The aim here is a strain normal to the plane of -1.0 % for ZrHfTi2Si8 (Pm), accurate to 0.1 %, and the setting to vary is the biaxial strain in the (100) plane. All runs use PBEsol in VASP. It is worth stating the constraint explicitly: the only settings available for runs are -1.6, -0.8, +0.8 and +1.6 %.

At -1.6 %, the starting point, the result is 1.1 %. The value so far is too high. Since a crystal that is stretched in a plane usually gets thinner across it, the next setting should lie on the side this indicates, and so we take +0.8 %, which gives -0.5 %. A straight line through the last two runs reaches the target at about +1.55 %. The nearest available setting is +1.6 %, and it gives -1.0 %. This result is within the tolerance, so the search is finished.